Question: which of 13 gallium-doped crystals reaches a change in volume per atom of 1.09 %, within 0.10 %? I answer it one calculation at a time, with PBEsol in VASP 6.6.1. Known distances to the site's neighbours of the candidates, from earlier calculations:

| candidate | crystal structure | defect | mean distance to neighbours (Å) |
|---|---|---|---|
| MgSc6CdC2 | Fm-3m | Ga-doped, cell of 40 atoms | 3.13 |
| SiGe | R3m | Ga-doped, +2.4% biaxial strain in the (0001) plane, cell of 32 atoms | 2.45 |
| Si3GeC2 | I-4m2 | Ga-doped, cell of 30 atoms | 2.06 |
| Si5GeN8 | Cc | Ga-doped, cell of 28 atoms | 1.87 |
| AlP | zinc blende | Ga-doped, cell of 32 atoms | 2.36 |
| HfTiO4 | I-4m2 | Ga-doped, −1.6% biaxial strain in the (001) plane, cell of 30 atoms | 1.98 |
| Mg3Cd3Te5Se | P3m1 | Ga-doped, cell of 36 atoms | 2.76 |
| Al3CoCuIr | P4mm | Ga-doped, cell of 24 atoms | 2.59 |
| AlCuO2 | P6_3/mmc | Ga-doped, −1% biaxial strain in the (0001) plane, cell of 32 atoms | 1.95 |
| AlIn2P3 | P-3m1 | Ga-doped, cell of 24 atoms | 2.58 |
| MgHgS2 | R3m | Ga-doped, +1.5% biaxial strain in the (0001) plane, cell of 28 atoms | 2.31 |
| MgZnSi2O6 | R3 | Ga-doped, cell of 40 atoms | 1.99 |
| SiC | P6_3mc | Ga-doped, cell of 48 atoms | 1.99 |

Among gallium-doped crystals, a larger distance to the site's neighbours has mostly gone with a smaller change in volume per atom in earlier results. This guides my choice.

First candidate: Ga-doped SiGe. Result: 0.12 %. Below target. The next choice is Ga-doped Si3GeC2, with a smaller distance to the site's neighbours of 2.06 Å, giving 1.03 %. This crystal fits, which ends the search.